# The mean nearest-neighbour distance of Zn7Se6S (Imm2) as a function of strain along [100] under uniaxial stress

The question addressed is which strain along [100] under uniaxial stress brings the mean nearest-neighbour distance of Zn7Se6S (Imm2) to 2.4011 Å, within 0.0004 Å. Answers are obtained from PET-OMAD-S calculations carried out in UPET. Within this study, a crystal can be evaluated at -1.2, 0, +1.2 and +2.4 % only.

At 0 %, the initial calculation yields 2.4054 Å. The result up to this point is too high. Given that stretching a crystal usually moves its atoms apart, the setting -1.2 % is examined next. It gives 2.4009 Å. This value satisfies the tolerance, and the search therefore ends. Exactly 2.4011 Å would, by interpolation between the runs, correspond to a setting of about -1.15 %.